### Search for the biaxial strain in the (001) plane that gives NaCrO2 (C2/m) a target band gap

At which biaxial strain in the (001) plane does NaCrO2 (C2/m) have a band gap of 1.22 eV? A deviation of up to 0.02 eV is accepted. The search uses PBEsol calculations run in VASP. No runs can be made at settings other than -4.5, -3, -1.5 and 0 %.

A first run at −4.5 % gives 1.11 eV. Step one took the extreme setting. The value came out too low. This leaves settings on a single side. −1.5 % is chosen next. The result is 1.34 eV. A linear estimate from the last two runs gives about −3.1 %. The closest setting available is −3 %. The run there gives 1.23 eV. The target of 1.22 eV is met within the tolerance. The search stops here.

Every run described above appears in the next table. The order matches the order of the calculations.

<table>
<tr><th>strain (%)</th><th>band gap (eV)</th></tr>
<tr><td>−4.5</td><td>1.11</td></tr>
<tr><td>−1.5</td><td>1.34</td></tr>
<tr><td>−3</td><td>1.23</td></tr>
</table>